At which volume per atom does the pressure of BP (zinc blende) reach −0.8 GPa, within 1.0 GPa? Calculations with BLYP in the unnamed plane-wave code answer this. The choice is limited to 10.981, 11.648, 12.153 and 12.376 Å³, since runs are possible only there.

The first result, at 12.376 Å³, is −2.8 GPa.

12.153 Å³ comes next and gives −0.2 GPa. It was chosen because the value so far is too low and a smaller volume means a higher pressure.

That lies close enough to the target of −0.8 GPa, and the search stops here.